This entry identifies which of 16 crystals that contain zirconium has a formation energy of -0.706 eV/atom, within 0.100 eV/atom. It calculates the formation energy for one candidate at a time with PBE in VASP 6.6.1. For each candidate, the mean nearest-neighbour distance is already known from earlier calculations:

| candidate | mean nearest-neighbour distance (Å) |
|---|---|
| ZrTa2NbO8 (P-4m2) | 2.1285 |
| ZrHf3Al4N8 (P-3m1) | 2.1359 |
| Zr3Ga2 (P4/mbm) | 2.7247 |
| Ba3Zr2TaO9 (P4/mmm) | 2.2567 |
| ZrTiCo2O6 (R3) | 1.9853 |
| Zr2V2SiGe (P4mm) | 2.6302 |
| MgZr2O5 (Cmcm) | 2.0372 |
| ZrAlAg2BO6 (R3m) | 1.7969 |
| ZrHfSi2 (P2_1/m) | 2.5999 |
| ZrSiO4 (P-42_1m) | 1.8470 |
| ZrHfMo4N6 (R3) | 2.2071 |
| SrZrGaSb (Amm2) | 2.9169 |
| Zr6NiTe2 (P-62m) | 2.8257 |
| ZrHfTiS6 (P3m1) | 2.5183 |
| Sr4Zr2SnPbO12 (P4/m) | 2.1982 |
| ZrMn4Al8 (I4/mmm) | 2.5562 |

For crystals that contain zirconium, earlier results link a larger mean nearest-neighbour distance to a higher formation energy in most cases. The choice of the next candidate follows this trend. The search starts with ZrAlAg2BO6, whose formation energy comes out at -1.946 eV/atom. That is too low, so the next candidate has a larger mean nearest-neighbour distance: ZrHfMo4N6, with a mean nearest-neighbour distance of 2.2071 Å. It gives -0.755 eV/atom. This matches the target of -0.706 eV/atom, and the search ends after two runs.